## Progress on adjusting biaxial strain in the (001) plane to bring the density of Ba2SrTi3O9 (Cmmm) to a target value

The question for Ba2SrTi3O9 (Cmmm) is at which biaxial strain in the (001) plane its density reaches 5.77 g/cm³, within 0.01 g/cm³. We answer it with rigid-ion Morse calculations in LAMMPS. The available settings are -2, -1, 0, +1 and +2 %, and any answer must come from this list.

At 0 %, the starting point, the result is 5.72 g/cm³. Our current value was too low. Physics helps here: stretching a crystal usually lowers its density. That fixes the side of the next setting, -1 %, and the run there gave 5.77 g/cm³. That result falls inside the tolerance, and the search ends after two runs.